We searched among 12 crystals that contain gallium for one with an effective electron mass of 0.137 mₑ, within 0.010 mₑ, calculating the effective electron mass with r2SCAN in VASP 6.6.1 for one candidate at a time. The table below lists the band gap of each candidate, as known from earlier calculations.

```json
[
  {"candidate": "LiGaC (P6_3/mmc)", "band gap (eV)": 1.30},
  {"candidate": "Al2GaCd3As3Se3 (Cm)", "band gap (eV)": 1.31},
  {"candidate": "AlGa3Sb3P (Pmm2)", "band gap (eV)": 0.42},
  {"candidate": "Ga2CuPS2 (I-4m2)", "band gap (eV)": 0.78},
  {"candidate": "GaIn4B3N8 (P3m1)", "band gap (eV)": 0.40},
  {"candidate": "ZnGa2S4 (I-4)", "band gap (eV)": 2.94},
  {"candidate": "Sc3GaN4 (C2/c)", "band gap (eV)": 1.08},
  {"candidate": "YGaBN3 (P3m1)", "band gap (eV)": 1.97},
  {"candidate": "GaBN2 (R3m)", "band gap (eV)": 3.36},
  {"candidate": "AlGa3SbAsP2 (Pm)", "band gap (eV)": 0.63},
  {"candidate": "GaInF6 (R-3)", "band gap (eV)": 5.51},
  {"candidate": "YSc2GaN4 (Cmmm)", "band gap (eV)": 0.90}
]
```

Among crystals that contain gallium, earlier results indicate that a larger band gap is mostly accompanied by a larger effective electron mass. This relation was used to select the next candidate.

1. The initial calculation, for Ga2CuPS2, gives 0.176 mₑ.
2. The value exceeds the target, and we therefore selected GaIn4B3N8, whose band gap of 0.40 eV is smaller. Its calculation gives 0.137 mₑ.

This crystal is therefore the one sought, and the search ended after two runs.